## Finding the biaxial strain in the (001) plane at which BaMoO4 (I4_1/a) reaches a target minimum direct gap

We want the biaxial strain in the (001) plane at which BaMoO4 (I4_1/a) has a minimum direct gap of 5.750 eV. A tolerance of 0.007 eV is allowed. The runs use HSE06 in VASP 6.6.1. Only -3, -1.5, 0, +1.5 and +3 % can be used as settings.

The search begins at 0 %, where the value is 5.711 eV. The result lies below the target. To see which way to move, we run at -3 %. The value there is 5.798 eV. Draw a straight line through the last two points. It hits the target near -1.3 %. The next run is at -1.5 % and gives 5.751 eV. This meets the target of 5.750 eV. The search took three runs.